The aim here is to find the biaxial strain in the (100) plane at which the density of Ca2WN2 (C2/m) reaches 5.68 g/cm³ within 0.02 g/cm³, using SevenNet-0 calculations in SevenNet. Runs are available at -1.5, 0, +1.5 and +3 % and at no other settings, which means the setting in question can only be one of these.

The first run, at 0 %, gives 5.77 g/cm³. It is known that stretching a crystal usually lowers its density. With the current value too high, this pointed the search toward +3 %, and the run there gave 5.56 g/cm³. A linear estimate from the last two results places the target near +1.3 %. The closest setting available is +1.5 %, where the value is 5.67 g/cm³. The result is within the tolerance of the target, which concludes the search.